Screening of crystals of space group Pm-3m for a target density

For 9 crystals of space group Pm-3m, the density is computed one by one with LDA using the unnamed code, until a value of 5.40 g/cm³ within 0.60 g/cm³ is found. Each candidate is listed with its mean atomic mass, which is known beforehand.

```
candidate  mean atomic mass (u)
As                         74.9
B                          10.8
Mo                         96.0
Cu                         63.5
W                         183.8
Cl                         35.5
Pd                        106.4
Os                        190.2
Nb                         92.9
```

Earlier results for crystals of space group Pm-3m show that a higher mean atomic mass mostly goes with a higher density. This is used to guide the choice of candidates. The search is begun with Mo, for which 9.52 g/cm³ is obtained. Too high a value calls for a lower mean atomic mass, and Cu, with 63.5 u, is calculated next, yielding 8.38 g/cm³. The value exceeds the target. Next, Cl is chosen for its lower mean atomic mass (35.5 u), and 2.84 g/cm³ is obtained. On the basis of the results obtained and the rule by which the search was guided, the wanted crystal is expected to have a mean atomic mass between 35.5 u and 63.5 u. No untried candidate falls within this range, and the search is therefore closed without a match. The closest result, 2.84 g/cm³, was obtained for Cl.